Finding a crystal with the wanted volume per atom among crystals that contain oxygen

This search covers 14 crystals that contain oxygen. The goal is a volume per atom of 26.7 Å³ within 0.3 Å³, and we calculate candidates one at a time using WC in GPAW 26.7.0.

The following table gives the known mean atomic mass of each candidate.

| candidate | mean atomic mass (u) |
|---|---|
| BaZrSnPbO6 (F-43m) | 65.05 |
| Na2TaNbO6 (R3) | 41.58 |
| TiO2 (P4_2/nmc) | 26.62 |
| YGa2InO6 (R3) | 43.92 |
| ScPO4 (Cmmm) | 23.32 |
| CaZrO3 (cubic perovskite) | 35.86 |
| ScGaIn2O6 (R3) | 44.03 |
| ZnAl4CdO8 (F-43m) | 29.55 |
| Cu2O (Pn-3m) | 47.70 |
| ZrTiO4 (I-4m2) | 33.85 |
| IrO2 (rutile) | 74.74 |
| CsAlO2 (Fd-3m) | 47.97 |
| ScAlO3 (R3c) | 23.99 |
| Sr3PbO (Pm-3m) | 97.21 |

To pick the next candidate, it helps that in earlier results for crystals that contain oxygen, those with a higher mean atomic mass mostly had a larger volume per atom. First up is YGa2InO6, with a volume per atom of 11.6 Å³. Too low a value calls for a higher mean atomic mass. The candidate Sr3PbO, with 97.21 u, is calculated next and gives 26.9 Å³. With that, the crystal we were after is found, after two runs.